# The density of crystals that contain nitrogen and how to select by it

Consider 15 crystals that contain nitrogen. Using PBE in the unnamed plane-wave code, we calculate the density candidate by candidate until one reaches 4.8 g/cm³ within 0.2 g/cm³.

Each candidate is listed below together with its mean atomic mass, which is known beforehand.

```
candidate         mean atomic mass (u)
NaWN2 (P4/mmm)                      59
ScAl3N4 (P1)                        23
Zr5N2 (P-3m1)                       69
HfPd2N4 (spinel)                    64
Ga4As3N (P4/mmm)                    65
LuAlN2 (P4/mmm)                     57
RbPd4N3 (P4mm)                      69
Ga2InN3 (Cmc2_1)                    49
Sc3BN2 (P6mm)                       29
TaZnAl2N4 (P3m1)                    45
Zr2TiN3 (P-3m1)                     45
GaN (Pm-3n)                         42
Sc2NF3 (P2_1)                       27
ScAl5N6 (Pmmm)                      22
YAl3N4 (P-43m)                      28
```

For crystals that contain nitrogen, earlier results indicate that mean atomic mass and density mostly rise together: those with a higher mean atomic mass tend to have a higher density. We let this steer the search.

The first candidate is Ga4As3N, and its density comes out as 5.9 g/cm³.

Since the result is too high, we choose LuAlN2, whose mean atomic mass of 57 u is lower. The calculation gives 8.3 g/cm³.

The result for LuAlN2 moved away from the target, against the rule of thumb, so the mean atomic mass is not all that counts. We continue the search. We are above the target and therefore move to a lower mean atomic mass. For ScAl3N4, at 23 u, we find 3.3 g/cm³.

The straight line through the two latest results meets the target at a mean atomic mass of about 33 u. Among the remaining crystals Sc3BN2, with 29 u, is closest, and its result is 3.7 g/cm³.

We are below the target and therefore move to a higher mean atomic mass. For GaN, at 42 u, we find 4.8 g/cm³.

We have therefore found the crystal we were looking for, after five runs in total.